### Dependence of the volume per atom of Cs2RbAsBr6 (Fm-3m) on biaxial strain in the (001) plane

The biaxial strain in the (001) plane at which Cs2RbAsBr6 (Fm-3m) has a volume per atom of 39.33 Å³ (tolerance 0.05 Å³) is determined from a series of PBEsol calculations with VASP. Calculations are available only at 0, +0.5, +1 and +1.5 %.

An initial calculation at +1.5 % gives 40.03 Å³. The result is too high. The next setting, +1 %, was taken on the side indicated by the fact that stretching a crystal usually gives it more volume. It gave 39.67 Å³. By a linear estimate from the two latest runs, the target lies at about +0.53 %. The run is made at +0.5 %, the nearest possible setting, and gives 39.31 Å³. This is within the tolerance of the target, and the search ends.